# Search over pressure for a target lattice parameter a of CrFeB8 (C2/m)

Calculations with PET-OMat-S in UPET are used to find the pressure at which the lattice parameter a of CrFeB8 (C2/m) comes to 7.1351 Å, within 0.0030 Å. The choice of setting is confined to 0, 2, 4 and 8 GPa, as runs cannot be performed anywhere else.

A first run was made at 0 GPa, giving 7.1505 Å.

Because pressure usually shortens the lattice parameters, a value that is too high indicates on which side the next setting should lie. The run is therefore made with 4 GPa. It gives 7.1219 Å.

According to a straight line through the last two points, the target lies at about 2.2 GPa. A run at the nearest setting, 2 GPa, yielded 7.1360 Å.

The value is accepted, since it falls within the tolerance of the target. The search ends after three runs.